**Picking a crystal with a given volume per atom from crystals of space group P2/m**

The question here is which of 9 crystals of space group P2/m has a volume per atom of 24.363 Å³, within 0.400 Å³. We calculate the volume per atom for one candidate at a time with PBE in SIESTA. Here are the candidates with their known mean atomic mass:

| candidate | mean atomic mass (u) |
|---|---|
| CoPdRu2Si8 | 49 |
| Ti2NbWO8 | 42 |
| Co2PdPbO4 | 62 |
| NaCrWS4 | 55 |
| Zr2HfTiN4 | 58 |
| ZrHf3O8 | 63 |
| Zr4In5Co2 | 96 |
| TiNb7 | 87 |
| AgAu3Sn4 | 147 |

The choice is guided by a trend seen in earlier results for crystals of space group P2/m: the ones with a higher mean atomic mass mostly have a larger volume per atom. The first candidate, Ti2NbWO8, gives 11.211 Å³. The result is below the target, so we move to a higher mean atomic mass and try Zr4In5Co2, at 96 u. It gives 20.677 Å³. Too low, so the next candidate should have a higher mean atomic mass. We take AgAu3Sn4 (147 u) and get 24.171 Å³. So this crystal matches within the tolerance, and the search stops here.